Goal: find, among 14 crystals with the wurtzite structure, one with a minimum direct gap of 1.444 eV (±0.100 eV). Each candidate is calculated in turn with AM05 in SIESTA. Earlier calculations give the volume per atom of each candidate:

```
candidate  volume per atom (Å³)
SiGe                      21.67
SiC                       10.47
AlP                       20.77
BSb                       18.17
GaP                       20.50
ZnO                       11.80
AlSb                      29.68
CuBr                      22.64
CdSe                      29.05
BN                         5.93
InP                       25.94
CuI                       27.42
CdTe                      35.19
CuCl                      19.17
```

Earlier results for crystals with the wurtzite structure show that a larger volume per atom mostly goes with a smaller minimum direct gap, which guides the choice here.

1. First up: CdSe, giving 0.724 eV.
2. Too low. A smaller volume per atom should help, so the next candidate is InP, with a volume per atom of 25.94 Å³. It gives 0.688 eV.
3. That went against the rule of thumb: InP is further from the target, so more than the volume per atom matters. As the value fell short of the target, CuBr, whose volume per atom is smaller at 22.64 Å³, was calculated next and gave 1.004 eV.
4. Joining the last two results by a straight line, the target falls at a volume per atom of about 18.05 Å³. Next is BSb, at 18.17 Å³: 1.437 eV.

It matches 1.444 eV, which ends the search after four runs.